The aim here is to identify, among 13 crystals that contain tantalum, a crystal whose formation energy equals -0.63 eV/atom within 0.04 eV/atom. Candidates are calculated one after another with PET-OMat-S in UPET.

For each candidate, the mean nearest-neighbour distance has been determined in earlier calculations. These values are collected below.

```
candidate   structure  mean nearest-neighbour distance (Å)
Ti5TaC4          P3m1                               2.1089
Ta3Cd2         P4/mbm                               2.7561
Ta4CrRu3N4       I4mm                               2.1375
Ta2PtWGe4          Pm                               2.6035
TaVNi4           Pmmn                               2.4958
TaVGe4         Pmc2_1                               2.6177
TiTa2CN2        P-3m1                               2.1787
TaSi         P6_3/mmc                               2.4946
TaNbNi6        P4/mmm                               2.5942
Ta6NbC7          Immm                               2.2314
TiTaCoRu         P4mm                               2.6415
TiTaSiGe       Pmn2_1                               2.6137
TaW2Mo           C2/m                               2.7658
```

Earlier results for crystals that contain tantalum show that those with a larger mean nearest-neighbour distance mostly have a higher formation energy, and this guides the choice of candidates. The first candidate is TaVNi4, for which the formation energy comes out as -0.26 eV/atom. The result lies above the target. A candidate with a smaller mean nearest-neighbour distance is therefore selected, namely Ta6NbC7, at 2.2314 Å, and its calculation yields -0.63 eV/atom. Accordingly, this is the crystal that was looked for, and no further candidates need be examined.